# Searching among films with (10-10) faces for a prescribed ionisation energy

The task is to find one of 10 films with (10-10) faces whose ionisation energy is 5.14 eV, within 0.04 eV. The ionisation energy is obtained from calculations with PBE+D3(BJ) in GPAW 26.7.0, made for a single candidate at a time. It should be said that the structures were not relaxed in these calculations but had been relaxed beforehand with PBEsol. The band gap of each candidate is already known from earlier calculations and is listed in the following table.

```
candidate       crystal structure                     film  band gap (eV)
ZnS(10-10)               wurtzite                    9.8 Å           2.35
ZnTe(10-10)                P6_422                   13.5 Å           0.81
BP(10-10)                wurtzite                    8.3 Å           0.68
Zn2TeSe(10-10)                  –   7 Å, Se at the surface           1.89
ZnO(10-10)               wurtzite                   11.2 Å           0.91
Mg4CdO5(10-10)                  –  14 Å, Cd at the surface           1.53
CdTe(10-10)              wurtzite                    7.9 Å           1.44
MgSe(10-10)              wurtzite                   11.0 Å           2.68
MgO(10-10)                      –  14 Å, Mg at the surface           2.94
HgTe(10-10)                P3_121                   10.4 Å           0.42
```

Earlier results for films with (10-10) faces show that those with a larger band gap mostly have a higher ionisation energy as well, and this guides the choice among the candidates.

The first candidate is CdTe(10-10), whose ionisation energy comes out as 5.26 eV.

Being too high, this points towards a smaller band gap. The candidate ZnO(10-10), with a band gap of 0.91 eV, gives 5.78 eV.

With ZnO(10-10) the result moves away from the target rather than towards it. The band gap is thus not all that matters, though it still guides the further search. To bring the result down, a crystal with a smaller band gap is chosen, namely BP(10-10) at 0.68 eV, and it yields 5.12 eV.

With this value inside the tolerance, the crystal in question has been found.